Screening crystals that contain niobium by band gap

Task: pick out, from 9 crystals that contain niobium, one with a band gap of 5.027 eV (within 0.100 eV). The band gap comes from G0W0@PBE runs in VASP 6.6.1, one crystal per run. Before these calculations, each crystal structure had been relaxed with PBEsol.

The mean atomic mass is already known for every candidate. It is listed below.

<table>
<tr><th>candidate</th><th>mean atomic mass (u)</th></tr>
<tr><td>Li5NbO5 (C2/m)</td><td>18.9</td></tr>
<tr><td>AgNbO3 (P4/mbm)</td><td>49.8</td></tr>
<tr><td>Ca2ScNbO6 (P4/mmm)</td><td>31.4</td></tr>
<tr><td>NbIn2SbO8 (P2)</td><td>47.7</td></tr>
<tr><td>NbRuSb (half-Heusler)</td><td>105.2</td></tr>
<tr><td>Sc2TaNbO8 (P1)</td><td>41.0</td></tr>
<tr><td>NbNO (I4_1md)</td><td>41.0</td></tr>
<tr><td>NaNb2AgO6 (R3)</td><td>41.3</td></tr>
<tr><td>NaNbO3 (cubic perovskite)</td><td>32.8</td></tr>
</table>

Earlier work on crystals that contain niobium helps here. In those crystals, the band gap mostly falls as the mean atomic mass rises. So we pick candidates accordingly. Ca2ScNbO6 comes first. Its band gap is 2.816 eV. This is below the target. Next comes Li5NbO5, whose mean atomic mass is lower: 18.9 u. It gives 5.086 eV. So this crystal is the one sought. We stop here.